**Biaxial strain in the (001) plane needed for a chosen density in Zr5HfAgAu2 (Fmm2)**

This entry tracks a search for the biaxial strain in the (001) plane that brings the density of Zr5HfAgAu2 (Fmm2) to 9.806 g/cm³, within 0.010 g/cm³, using r2SCAN calculations in VASP 6.6.1. Calculations are available only at the following settings: 0, +1.5, +3 and +4.5 %.

At 0 %, the starting point, the result is 9.975 g/cm³.
The value so far is too high. Since stretching a crystal usually lowers its density, the next setting to try is +1.5 %, which gives 9.882 g/cm³.
A straight-line estimate through the last two runs lands at about +2.7 %. Since +3 % is the nearest available setting, that was run next, giving 9.801 g/cm³.
That meets the target within the tolerance, which ends the search after three runs.